This search looks for the biaxial strain in the (001) plane that brings the Drude plasma energy of LuAu (CsCl type) to 5.79 eV (tolerance 0.01 eV). Calculations use PBEsol in VASP. The available settings are limited to -1.5, 0, +1.5 and +3 %, and the answer must be sought among these.

The first run, at 0 %, gives 5.87 eV. That is too high, and one run doesn't show which way to go, so we tried +1.5 % next. It gives 5.84 eV. The linear estimate says about +4.0 %. We ran the nearest available setting, +3 %, and got 5.79 eV. Close enough to 5.79 eV, so we're done.

For the record, every run described so far is listed below in the order it was done.

```
strain (%)  Drude plasma energy (eV)
0                               5.87
1.5                             5.84
3                               5.79
```